Which biaxial strain in the (0001) plane gives V3Sb2 (R-3m) a strain normal to the plane of -1.140 %? A deviation of up to 0.100 % is accepted. The strain normal to the plane is calculated with PBE in VASP. Calculations can be done for -2, -1, +1 and +2 % and for no other setting.

At -2 %, the result is 1.104 %. The result is too high, and a crystal that is stretched in a plane usually gets thinner across it. So -1 % is the next setting. It yields 0.560 %. A straight line through the last two runs reaches the target near +2.1 %. The nearest available setting is +2 %, which gives -1.097 %. This meets the target, -1.140 %, within the tolerance. The search took three runs.